The task is to find which of 11 films that contain selenium reaches an electron affinity of 4.38 eV ±0.03 eV. Candidates are run one by one with PBE+D3 in CP2K. Geometries come from an earlier relaxation with PBEsol.

Here are the candidates with their band gap, taken from earlier calculations:

```
candidate           crystal structure                    film  band gap (eV)
Mg2Zn2TeSe3(11-20)                  –  8 Å, Te at the surface          2.207
MgZnSe2(11-20)                      –  8 Å, Se at the surface          2.292
Zn2Cd2TeSe3(010)                   Cm                   4.2 Å          2.462
Li2Ga2Se3S(010)                    Cm                   7.9 Å          1.386
Mg2Zn2Se3O(11-20)                   –   8 Å, O at the surface          1.673
Cd2TeSe(11-20)                    R3m                   8.9 Å          1.424
InCuSe2(110)                    I-42d                   6.1 Å          0.692
CdHgTeSe(11-20)                   R3m                   8.9 Å          1.034
LaBiSe2O(100)                  P4/nmm                   8.2 Å          0.730
Zn2SeS(11-20)                    P3m1                   7.8 Å          2.480
Hg2SeS(11-20)                    P3m1                   4.3 Å          1.584
```

The choice uses a trend from earlier results for films that contain selenium: where the band gap is larger, the electron affinity is mostly smaller. First up: Zn2SeS(11-20), giving 3.50 eV. Too low. A smaller band gap should help, so the next candidate is LaBiSe2O(100), with a band gap of 0.730 eV. It gives 4.13 eV. Fell short. Next, InCuSe2(110), whose band gap is smaller at 0.692 eV, gives 4.39 eV. This crystal fits, so the search stops.